This section looks at the band gap of Rb2LuYMg8Sb8 (C2/m). We look for the biaxial strain in the (001) plane where it equals 0.285 eV, within 0.010 eV. All runs use PBEsol in GPAW. The runs are limited to -1, 0, +1 and +2 %.

The first run is at 0 %. It gives 0.254 eV. This is below the target. We cannot yet tell which way to move. A second run at +2 % gives 0.334 eV. The last two runs give a linear estimate of about +0.8 %. The nearest available setting is +1 %. It gives 0.319 eV. The search ends without a match. The target is 0.285 eV. The results for 0 % and +1 % lie on either side of it, but neither is close enough. The best is 0 %, which gave 0.254 eV. Linear interpolation puts the target at about +0.5 %.